**Setting the volume per atom of Sc3HfN4 (Pm-3m) by varying the strain along [001] under uniaxial stress**

We determine the strain along [001] under uniaxial stress at which Sc3HfN4 (Pm-3m) has a volume per atom of 11.60 Å³. The tolerance is 0.02 Å³. Calculations use PBE as implemented in the unnamed plane-wave code. Calculations are available only at -1.5, 0, +1.5 and +3 %.

We start at 0 %. This gives 11.48 Å³. The current result is too low. It is known that stretching a crystal usually gives it more volume. This points to +3 %, which yields 11.70 Å³. A linear estimate from the last two runs points to about +1.6 %. We run the closest available setting, +1.5 %. This yields 11.59 Å³. It matches 11.60 Å³ within the tolerance. The search ends after three runs.